# Control of the volume per atom of Zr2Ni (I4/mcm) by biaxial strain in the (001) plane

At which biaxial strain in the (001) plane does the volume per atom of Zr2Ni (I4/mcm) reach 18.594 Å³, within 0.030 Å³? We answer this with PBE calculations in VASP. Calculations are available only at -1.6, -0.8, 0, +0.8 and +1.6 %.

Starting at 0 % gives 18.453 Å³.

The value is too low. Since stretching a crystal usually gives it more volume, the next setting is +0.8 %, which gives 18.589 Å³. With this result within tolerance, the search for 18.594 Å³ ends.